# Finding the share of Zr replaced by Hf at which ZrAlNi (P-62m) reaches the wanted density

Using PET-OMat-S in UPET 0.3.1, we search for the share of Zr replaced by Hf at which the density of ZrAlNi (P-62m) equals 9.24 g/cm³ within 0.20 g/cm³. Calculations can be run at 0, 33.3, 66.7 and 100 % and at no other settings.

At 0 %, the first run gives 6.12 g/cm³. Since the first run, at an extreme setting, came out too low, settings on only one side are left. Next: 33.3 %, giving 7.18 g/cm³. The last two runs, joined by a straight line, point to about 98 %. The nearest setting available is 100 %, which gives 9.36 g/cm³. That lies within tolerance of the target of 9.24 g/cm³. The search ends after three runs.

All runs described above, in the order made:

```
share replaced (%),density (g/cm³)
0,6.12
33.3,7.18
100,9.36
```